Target minimum direct gap for SiO2 (P4_2/mnm): a scan over strain along [001] under uniaxial stress

We seek the strain along [001] under uniaxial stress for which the minimum direct gap of SiO2 (P4_2/mnm) equals 5.539 eV within 0.020 eV. The calculations are done with LDA using SIESTA. Runs were possible only at the settings -1, 0, +1 and +2 %.

A first calculation at 0 % returns 5.657 eV. The result is above the target. With only one point, the direction is unknown. A run at -1 % gives 5.787 eV. Fitting a straight line to the last two runs points to about +0.9 %. We take +1 % as the nearest option. The result is 5.525 eV. The result is within the tolerance. No further runs are needed.